ScGaO3 (R32): the biaxial strain in the (0001) plane required for a prescribed minimum direct gap

For ScGaO3 (R32), we searched for the biaxial strain in the (0001) plane yielding a minimum direct gap of 4.008 eV within 0.050 eV, with each run calculated at the PBE level in the unnamed code. Runs can be carried out only at -2.4, -1.2, 0, +1.2 and +2.4 %, with no intermediate settings.

The search starts at 0 % with a result of 3.760 eV. This is too low, and since a single run does not show which direction to take, a second run was made at +1.2 %, giving 3.492 eV. A straight line through the last two runs reaches the target at about -1.1 %. The nearest available setting is -1.2 %, which gives 3.996 eV. With this result inside the tolerance, the search stops, having taken three runs in total.